# Crystals of space group Amm2 that contain carbon: selection by density of states near the Fermi level

Target: a density of states near the Fermi level of 0.45 states/eV per atom, within 0.01 states/eV per atom. Candidates: 8 crystals of space group Amm2 that contain carbon. Each is calculated in turn with BLYP, using SIESTA. All calculations use structures relaxed earlier with r2SCAN.

The mean atomic mass of each candidate is already known:

```json
[
  {"candidate": "VW2CN2", "mean atomic mass (u)": 76.4},
  {"candidate": "Mo6BC3", "mean atomic mass (u)": 62.3},
  {"candidate": "NbW2CN2", "mean atomic mass (u)": 83.4},
  {"candidate": "TiW2CN2", "mean atomic mass (u)": 75.9},
  {"candidate": "TaW2MoC4", "mean atomic mass (u)": 86.6},
  {"candidate": "TaW2CN2", "mean atomic mass (u)": 98.1},
  {"candidate": "V6BC3", "mean atomic mass (u)": 35.2},
  {"candidate": "Nb6BC3", "mean atomic mass (u)": 60.4}
]
```

In earlier results for crystals of space group Amm2 that contain carbon, mean atomic masses and densities of states near the Fermi level mostly move in opposite directions. A higher mean atomic mass thus suggests a lower density of states near the Fermi level.

TiW2CN2 is calculated first and gives 0.08 states/eV per atom. The value falls short of the target, so the choice moves to a lower mean atomic mass. V6BC3 (35.2 u) gives 0.52 states/eV per atom. The value exceeds the target, so the choice moves to a higher mean atomic mass. Nb6BC3 (60.4 u) gives 0.45 states/eV per atom. This is the crystal sought, and the search stops here after three runs.